Search over share of Sr replaced by Ba for a given transverse speed of sound of SrCl2 (fluorite)

For SrCl2 (fluorite), the share of Sr replaced by Ba is varied until the transverse speed of sound is within 0.010 km/s of 1.897 km/s. The runs use PBEsol in VASP 6.6.1. Results can be obtained for 0, 25, 50, 75 and 100 %, and for no setting in between or beyond.

A first run at 0 % yields 2.166 km/s. The first run used the setting at one end of the range. Its value was too high. Only settings on one side are left, so 25 % is next. It gives 2.062 km/s. A straight line through the last two runs reaches the target at about 65 %. The nearest available setting is 75 %, which gives 1.942 km/s. A linear estimate based on the last two runs gives roughly 94 %. The next run uses 100 %, nearest to that, and yields 1.892 km/s. With this result the target of 1.897 km/s is met within the tolerance, after four runs in total.

The following table gives every run described above, in chronological order.

| share replaced (%) | transverse speed of sound (km/s) |
|---|---|
| 0 | 2.166 |
| 25 | 2.062 |
| 75 | 1.942 |
| 100 | 1.892 |